We want to know at which pressure the lattice parameter c of YTaO4 (P-4m2) comes to 5.298 Å, allowing 0.007 Å either way. PBEsol calculations in Quantum ESPRESSO will tell us. You can only run the calculation at the following settings: 0, 3, 6 and 12 GPa.

Starting at 0 GPa, we obtain 5.336 Å. So far the value is too high. Since pressure usually shortens the lattice parameters, the next run uses 6 GPa, which gives 5.257 Å.

Drawing a straight line through the last two results, we expect the target at about 2.9 GPa. We run at the closest available setting, 3 GPa, and get 5.294 Å. That meets the target of 5.298 Å within the tolerance, and the search ends.